The share of Cl replaced by Br is varied until the lattice parameter c of BeCl2 (Ibam), calculated with r2SCAN+D3(BJ) in VASP, lies within 0.020 Å of 5.277 Å. Calculations are available only at 0, 25, 50, 75 and 100 %.

Starting at 50 %, the value is 5.358 Å.

This is too high, and one run does not show which way to go, so a second run follows at 100 %. It gives 5.526 Å.

A linear estimate from the last two runs puts the target near 26 %. The closest available setting is 25 %, which gives 5.277 Å.

That is close enough to 5.277 Å. The search needed three runs in all.